Aim of this experiment: find, among 15 crystals that contain lithium, one with a formation energy of -1.251 eV/atom (tolerance 0.060 eV/atom). Method: PBE+D3(BJ) in CP2K, one candidate after the other. The following table gives, for each candidate, the mean nearest-neighbour distance as found in earlier calculations.

| candidate | structure | mean nearest-neighbour distance (Å) |
|---|---|---|
| LiBiO3 | R-3c | 1.947 |
| KLi7O4 | P-43m | 2.061 |
| LiMg | WC type | 3.049 |
| Li7InO4 | Pmmm | 1.891 |
| Li3PSe2S2 | Fmm2 | 2.238 |
| LiMgSn | half-Heusler | 2.760 |
| Cs3LiGe4 | Pnma | 3.018 |
| LiBiBr4 | C2/m | 2.780 |
| LiAgSe | half-Heusler | 2.658 |
| Li3SI | R3 | 2.486 |
| Li3PSe4 | I-42m | 2.340 |
| LiInAg2 | Heusler | 2.822 |
| Li3Bi | Fm-3m | 2.855 |
| Li5AlAgSn | R3m | 2.707 |
| LiAgO | half-Heusler | 2.305 |

Earlier results for crystals that contain lithium show that those with a larger mean nearest-neighbour distance mostly have a higher formation energy. This guides the choice of the next candidate.

We begin with Li3PSe4. Result: -0.739 eV/atom.

The value exceeds the target. A candidate with a smaller mean nearest-neighbour distance is LiBiO3 (1.947 Å), and its result is -1.226 eV/atom.

The search is complete: this is the crystal we were after, found after two runs.